Calculations with rev-vdW-DF2 in Quantum ESPRESSO 7.5 were made, one candidate at a time, to find which of 9 crystals that contain lead had an effective electron mass of 0.45 mₑ within 0.02 mₑ. The candidates, with their band gap from earlier calculations, were as follows.

| candidate | band gap (eV) |
|---|---|
| SnPbBr4 (R-3m) | 2.10 |
| Zn3PbO4 (R3m) | 0.91 |
| CdPbSeS (R3m) | 0.72 |
| SnPbI4 (R-3m) | 1.89 |
| SiPbSbP (R3m) | 0.43 |
| ZnPbNCl (P3m1) | 1.36 |
| SnPbCl4 (R-3m) | 2.27 |
| CdPb2Br6 (P3m1) | 2.20 |
| CaPbF4 (P4/nmm) | 4.17 |

Earlier results for crystals that contain lead showed that those with a larger band gap mostly had a larger effective electron mass. This guided the choice of candidates.

The calculation for SnPbI4, taken first, gave 0.33 mₑ.

Since the value fell short of the target, CdPb2Br6, with its larger band gap of 2.20 eV, was taken next, giving 0.42 mₑ.

A linear estimate from the last two results pointed to a band gap of about 2.30 eV. The nearest remaining candidate was SnPbCl4 (2.27 eV), which gave 0.67 mₑ.

Search stopped after three runs. The results and the guiding rule placed the band gap of the wanted crystal between 2.20 eV and 2.27 eV. No candidate left untried had a band gap in that interval. Closest result: CdPb2Br6, with 0.42 mₑ.